Search for a target maximum zone-centre phonon frequency without LO shift among crystals that contain aluminium

Among 8 crystals that contain aluminium, one with a maximum zone-centre phonon frequency without LO shift of 828.04 cm⁻¹ within 20.00 cm⁻¹ is sought. Candidates are calculated one after another using LDA in ABINIT. Values of bulk modulus for the candidates, obtained in earlier calculations, are collected in the table below.

| candidate | structure | bulk modulus (GPa) |
|---|---|---|
| Al2InAsP2 | I-4m2 | 78.56 |
| Al2SbAs | P-4m2 | 64.38 |
| NbAlO4 | Cmmm | 238.25 |
| ScAl2N3 | I-4m2 | 188.07 |
| Al3SbAs2 | I-4m2 | 67.75 |
| Al2GaAsP2 | I-4m2 | 84.55 |
| Al3As2P | I-4m2 | 79.72 |
| Al2BAsP2 | I-4m2 | 101.07 |

Earlier calculations on crystals that contain aluminium indicate that bulk modulus and maximum zone-centre phonon frequency without LO shift mostly rise together: a higher bulk modulus usually accompanies a higher maximum zone-centre phonon frequency without LO shift. The candidates are chosen accordingly.

The initial calculation, for Al2SbAs, yields 361.12 cm⁻¹.

A result below the target calls for a crystal with a higher bulk modulus. The next candidate, NbAlO4 (238.25 GPa), gives 841.50 cm⁻¹.

The result matches the target of 828.04 cm⁻¹ within the tolerance, so this is the crystal that was looked for.